Maximum zone-centre phonon frequency without LO shift across crystals of space group I-42m: search for a target value

The goal is a maximum zone-centre phonon frequency without LO shift of 185 cm⁻¹, with a tolerance of 20 cm⁻¹. We go through 15 crystals of space group I-42m one at a time and calculate the maximum zone-centre phonon frequency without LO shift with MACE-MPA-0 in MACE 0.3.16. For all candidates, the mean atomic mass is available beforehand, as listed below.

```
candidate	mean atomic mass (u)
KHf2BiO6	70.11
BaNbAl2O6	38.02
NaLaTi2O6	35.36
NaLaZr2O6	44.03
SrCaPb2Se6	101.59
KAg2PS4	51.76
ZnAu2SnSe4	111.74
CrBi2O6	62.88
LiLaTi2O6	33.76
KScHf2O6	53.70
Au2HgSnSe4	128.64
LaYTi2O6	41.95
NaLaHf2O6	61.49
KLaNb2O6	45.98
KLaHf2O6	63.10
```

The choice follows a trend in earlier results for crystals of space group I-42m: where the mean atomic mass is higher, the maximum zone-centre phonon frequency without LO shift is mostly lower.

We start with NaLaZr2O6, which gives 754 cm⁻¹.

This is too high, so the next candidate has a higher mean atomic mass: ZnAu2SnSe4, at 111.74 u. It gives 185 cm⁻¹.

This meets the target of 185 cm⁻¹, and the search stops after two runs.